# Finding the biaxial strain in the (100) plane that gives Zr2TiPb3O9 (Amm2) the wanted density

The aim here is to find the biaxial strain in the (100) plane at which the density of Zr2TiPb3O9 (Amm2) reaches 7.72 g/cm³, within 0.02 g/cm³. The calculations use MACE-MPA-0 in MACE 0.3.16. Only the settings -4.5, -3, -1.5 and 0 % were available for the calculations.

Starting with 0 %, we get 7.60 g/cm³. The value so far is too low. Since stretching a crystal usually lowers its density, the next setting should lie on the side that corrects this, so we try -1.5 %, which gives 7.73 g/cm³. The result is within the tolerance, so the search is complete after two runs in total. Interpolation between the runs puts the point of exactly 7.72 g/cm³ at about -1.38 %.